### Screening crystals of space group P31m that contain nitrogen for a target maximum zone-centre phonon frequency without LO shift

To find which of 8 crystals of space group P31m that contain nitrogen reaches a maximum zone-centre phonon frequency without LO shift of 1092 cm⁻¹ within 10 cm⁻¹, candidates are calculated in turn with PBEsol in the unnamed plane-wave code.

The table below gives the mean nearest-neighbour distance of each candidate, taken from earlier calculations.

```
candidate      mean nearest-neighbour distance (Å)
AlIn2B3N6                                    1.682
Ga6AsN5                                      1.991
Sc3Al3Ga5BN12                                1.873
Al6PN5                                       1.931
In5BN6                                       1.906
Al6AsN5                                      1.939
In6AsN5                                      2.193
In6PN5                                       2.186
```

Earlier results for crystals of space group P31m that contain nitrogen show that those with a larger mean nearest-neighbour distance mostly have a lower maximum zone-centre phonon frequency without LO shift. This trend guides the choice of the next candidate.

1. For Al6AsN5, the first candidate, the result is 712 cm⁻¹.
2. Since the last result is too low, AlIn2B3N6 is chosen next for its smaller mean nearest-neighbour distance of 1.682 Å. The calculation gives 1093 cm⁻¹.

This crystal meets the requirement, and the search is complete after two runs.